**Finding the biaxial strain in the (0001) plane that gives ZnS (P6_3mc) a chosen band gap**

The aim is to find the biaxial strain in the (0001) plane at which the band gap of ZnS (P6_3mc) reaches 2.619 eV, within 0.020 eV. Calculations with r2SCAN in GPAW answer this. Each calculation must use one of the settings -1.5, 0, +1.5 and +3 %. Settings outside this list are not available.

Starting at 0 %, the calculation returns 2.752 eV.

The value exceeds the target. A second setting, +3 %, is tried to see how the result responds. It gives 2.448 eV.

The last two runs suggest, by a linear estimate, a setting of about +1.3 %. The closest available one is +1.5 %. It gives 2.620 eV.

With this result, the target of 2.619 eV is met within the tolerance. The search is complete.